Which of 15 point defects in crystals that contain niobium has a change in volume per atom of −0.6 %, within 0.1 %? The change in volume per atom is calculated for one candidate at a time with PBE+D3(BJ) in the unnamed code. For each candidate, the distance to the site's neighbours is already known from previous calculations:

```json
[
  {"candidate": "NbMo3S8", "crystal structure": "P-6m2", "defect": "12.5% P", "mean distance to neighbours (Å)": 2.4186},
  {"candidate": "NbI2O", "crystal structure": "C2", "defect": "25% Ta", "mean distance to neighbours (Å)": 1.9410},
  {"candidate": "LuNbSe4", "crystal structure": "P-6m2", "defect": "Ta-doped, −1% biaxial strain in the (0001) plane, cell of 24 atoms", "mean distance to neighbours (Å)": 2.6021},
  {"candidate": "NbMoS4", "crystal structure": "P-6m2", "defect": "In-doped, cell of 24 atoms", "mean distance to neighbours (Å)": 2.5768},
  {"candidate": "NbWSe4", "crystal structure": "P-6m2", "defect": "2.78% Cl", "mean distance to neighbours (Å)": 2.4841},
  {"candidate": "TaNbTe2S2", "crystal structure": "P-6m2", "defect": "12.5% Br", "mean distance to neighbours (Å)": 2.6463},
  {"candidate": "Ta3NbSeS7", "crystal structure": "P3m1", "defect": "Cl-doped, cell of 48 atoms", "mean distance to neighbours (Å)": 2.5616},
  {"candidate": "NbW3Te8", "crystal structure": "Pm", "defect": "Sn-doped, cell of 48 atoms", "mean distance to neighbours (Å)": 2.9679},
  {"candidate": "Nb2W2Se3S5", "crystal structure": "P3m1", "defect": "As-doped, cell of 36 atoms", "mean distance to neighbours (Å)": 2.5828},
  {"candidate": "Nb2SeS3", "crystal structure": "P3m1", "defect": "25% Ta", "mean distance to neighbours (Å)": 2.5259},
  {"candidate": "NbWO4", "crystal structure": "P-6m2", "defect": "Ta-doped, cell of 24 atoms", "mean distance to neighbours (Å)": 2.0427},
  {"candidate": "NbWMo2S8", "crystal structure": "P-6m2", "defect": "In-doped, cell of 48 atoms", "mean distance to neighbours (Å)": 2.5478},
  {"candidate": "HfNbSnS6", "crystal structure": "P3m1", "defect": "Zr-doped, cell of 36 atoms", "mean distance to neighbours (Å)": 2.5417},
  {"candidate": "TaNbW2S8", "crystal structure": "Cm", "defect": "Mo-doped, cell of 24 atoms", "mean distance to neighbours (Å)": 2.4205},
  {"candidate": "NbMoSe4", "crystal structure": "Pmma", "defect": "S-doped, cell of 24 atoms", "mean distance to neighbours (Å)": 2.4276}
]
```

Earlier results for point defects in crystals that contain niobium show that those with a larger distance to the site's neighbours mostly have a larger change in volume per atom. This guides the choice among the candidates.

1. We begin with Sn-doped NbW3Te8. Its change in volume per atom comes out as 1.3 %.
2. The result is above the target. We turn to NbMo3S8 with 12.5% P, whose distance to the site's neighbours is smaller at 2.4186 Å, and obtain −0.8 %.
3. A straight line through the last two results puts the target at a distance to the site's neighbours of about 2.4709 Å. Of the remaining candidates, NbWSe4 with 2.78% Cl comes nearest, with 2.4841 Å, and it gives −0.3 %.
4. Based on a straight line through the last two values, the target lies at a distance to the site's neighbours of approximately 2.4448 Å. The closest candidate not yet calculated is S-doped NbMoSe4, at 2.4276 Å, and its result is −0.6 %.

This result lies within the tolerance, which identifies the crystal being searched for.